Among 16 crystals of three elements, which one reaches a shear modulus of 143.51 GPa within 6.00 GPa? PET-OMAD-S calculations in UPET test one candidate at a time.

Earlier calculations give the mean nearest-neighbour distance of each candidate:

```
candidate  structure  mean nearest-neighbour distance (Å)
ScGaAg2      Heusler                               2.8116
Pb4SeS3        Pm-3m                               2.9787
Zr3CN2         P-3m1                               2.2782
HfMo3N4         C2/m                               2.1641
BeAl2Rh3       P-3m1                               2.4918
HfTi3Si8        Amm2                               2.4970
Si2CN4        P2_1/m                               1.5757
In2B3As5        Imm2                               2.2055
Cd2TeS          R-3m                               2.8041
Ge2SnPb3        P3m1                               2.7619
Sb2PS2          C2/m                               2.4339
Ti3PtGe4          Pm                               2.5727
Si7SnC8          R3m                               1.8983
TaNbC2          C2/c                               2.2081
CuAuSb2        P-3m1                               2.6891
B3P2N           Imm2                               1.7140
```

For crystals of three elements, earlier results link a larger mean nearest-neighbour distance to a lower shear modulus in most cases. The choice of the next candidate follows this trend.

Starting with Ti3PtGe4, the result is 39.75 GPa. The result is too low. A crystal with a smaller mean nearest-neighbour distance follows, Si7SnC8 at 1.8983 Å, and gives 152.61 GPa. Too high, so the search moves to a larger mean nearest-neighbour distance. The choice is HfMo3N4, with 2.1641 Å, which gives 184.66 GPa. The result for HfMo3N4 moved away from the target, against the rule of thumb, so the mean nearest-neighbour distance is not all that counts. To lower the result, a crystal with a larger mean nearest-neighbour distance is taken: Sb2PS2 (2.4339 Å). Its result is 24.88 GPa. A linear estimate from the last two results points to a mean nearest-neighbour distance of about 2.2336 Å. The closest remaining candidate is TaNbC2, at 2.2081 Å, which gives 145.00 GPa. This crystal meets the target of 143.51 GPa within the tolerance and is the one that was looked for.